### Search among films that contain gallium for a crystal with a prescribed ionisation energy

The search concerned 9 films that contain gallium. An ionisation energy of 6.520 eV, with a tolerance of 0.060 eV, was to be found, and the candidates were calculated one at a time at the HSE06@PBE level with GPAW 26.7.0. All structures had been relaxed previously, using r2SCAN.

The band gap of each candidate is known from earlier calculations and is listed below.

```
candidate          crystal structure    film  band gap (eV)
GaAgO2(11-20)                   R-3m   4.5 Å          2.107
Al2GaInSb2P2(010)                 Cm   4.1 Å          2.274
GaIn2AsP2(010)                  Imm2  18.4 Å          1.402
LiGaSe2(110)                   I-42d   4.2 Å          3.523
AlGa2As2P(010)                  Imm2   7.9 Å          1.775
Ga6As5P(010)                      Cm  17.9 Å          1.514
AgGaS2(110)                    I-42d   6.1 Å          3.038
GaInP2(11-20)                   P3m1   4.0 Å          2.600
GaInS3(11-20)                    R3c  12.7 Å          2.411
```

In earlier results for films that contain gallium, candidates with a larger band gap mostly showed a higher ionisation energy as well. The search is directed accordingly. GaIn2AsP2(010) was calculated first, yielding an ionisation energy of 5.328 eV. A result below the target was obtained, so GaInP2(11-20) was selected, having a larger band gap of 2.600 eV. The calculation gave 6.101 eV. Drawing a straight line through the previous two results pointed to a band gap of about 3.249 eV. Among those left, AgGaS2(110) (3.038 eV) was closest. Its result was 6.760 eV. The search was stopped after three runs. As follows from the results collected and the rule applied, the wanted crystal should have a band gap between 2.600 eV and 3.038 eV. No candidate in this interval remains to be tried. Of the values obtained, 6.760 eV for AgGaS2(110) came closest to 6.520 eV.